## Screening crystals that contain boron by density

Among 10 crystals that contain boron, one with a density of 3.35 g/cm³, within 0.10 g/cm³, was sought. Candidates were calculated one after another with PBEsol+D3 in SIESTA 5.4.2. The mean atomic mass of each candidate was already known and is listed below.

```
candidate         mean atomic mass (u)
GaBP2 (P3m1)                     35.62
GaBN2 (P-4m2)                    27.14
In6BAs7 (R3m)                    87.44
Al3BN4 (P-43m)                   18.47
AlBN2 (P-4m2)                    16.45
GaAg2BSe4 (I-4)                  76.52
MgB2I8 (P-3m1)                   96.47
Al2BP3 (P3m1)                    26.28
La2B4BrClO8 (P1)                 35.28
BP (zinc blende)                 20.89
```

The search drew on earlier results for crystals that contain boron, in which a higher mean atomic mass mostly coincided with a higher density.

First, MgB2I8 was calculated. Its density came out as 4.30 g/cm³. The result lay above the target. The next candidate, GaAg2BSe4, had a lower mean atomic mass (76.52 u) and gave 5.97 g/cm³. The rule of thumb failed for GaAg2BSe4, whose result lay further from the target. The mean atomic mass was therefore not the whole story, and the search proceeded. Since the value exceeded the target, AlBN2 was chosen for its lower mean atomic mass of 16.45 u. Its result was 3.39 g/cm³. This was the crystal sought, and the search for 3.35 g/cm³ ended after three runs.